The task is to find the pressure at which ZrNb5N6 (R32) has a lattice parameter a of 5.214 Å, within 0.002 Å. Each trial is a PBE calculation in SIESTA 5.4.2. Only the settings 0, 1.5, 3 and 6 GPa can be computed. Intermediate values are not available.

At 0 GPa the calculation gives 5.231 Å. As the current value is too high and pressure usually shortens the lattice parameters, the search moves to 1.5 GPa. This gives 5.222 Å. Drawing a straight line through the two most recent results, we expect the target near 2.8 GPa. We therefore run at 3 GPa, the closest setting to hand, and obtain 5.213 Å. That result is close enough to the target of 5.214 Å, and the search ends after three runs.